Among 9 crystals that contain bismuth, the one with a band gap of 0.950 eV, within 0.100 eV, was sought. The band gap was calculated for one candidate at a time with PBE in CP2K. The geometries were taken from an earlier relaxation with PBEsol. Known values of mean atomic mass for the candidates are given in the table.

\begin{tabular}{lr}
\hline
candidate & mean atomic mass (u) \\
\hline
LaGa2BiS6 (P4/mmm) & 68.0 \\
AuMo2BiO6 (Pmm2) & 69.4 \\
TaNb2BiO10 (P-4) & 52.6 \\
NbSi2BiO8 (I-4m2) & 40.5 \\
Sc3BiO6 (R-3) & 44.0 \\
TaBi2SbO8 (Cm) & 70.7 \\
YAlBi2O6 (P4/mmm) & 63.0 \\
B3BiO6 (C2) & 33.7 \\
Hg3Bi2 (Pn-3m) & 203.9 \\
\hline
\end{tabular}

In the search, use was made of the tendency, seen in earlier results for crystals that contain bismuth, of a higher mean atomic mass to go mostly with a smaller band gap. The first candidate is LaGa2BiS6, whose band gap was calculated as 0.000 eV. A crystal with a lower mean atomic mass was needed after this low value, and NbSi2BiO8, at 40.5 u, was calculated, giving 0.999 eV. This crystal is thus the one that was looked for, and no further candidates were calculated.